For PtS2 (CdI2 type), runs with rVV10 in Quantum ESPRESSO were used to locate the number of layers that gives a minimum direct gap of 1.23 eV ± 0.04 eV. Structural relaxation was carried out separately, with PBE+D3(BJ), before the properties were computed. Results exist for the settings 1, 2, 3 and 4 layers only. Intermediate settings were not computed.

Starting at 4 layers, the value obtained is 0.99 eV.

A value that is too low at the outermost setting leaves only one direction open. This was the outcome of the first run, and the search continued with 3 layers, which gave 1.11 eV.

The change was in the correct direction but too small, so the search continues to 2 layers, which gives 1.21 eV.

With this result the target of 1.23 eV is met within the tolerance, and the search ends.